**Finding the strain along [010] under uniaxial stress that gives Al4SbAsP2 (Pmm2) the wanted mean nearest-neighbour distance**

This page tracks a search: what strain along [010] under uniaxial stress brings the mean nearest-neighbour distance of Al4SbAsP2 (Pmm2) to 2.395 Å, to within 0.001 Å? The calculations use GFN1-xTB in tblite. We can run the calculations only at -2, -1, 0, +1 and +2 %.

Our first run uses 0 % and returns 2.399 Å.

So far the result is too high. We know that stretching a crystal usually moves its atoms apart, so the next run uses -1 % and gives 2.395 Å.

That is close enough to the target of 2.395 Å, and the search ends.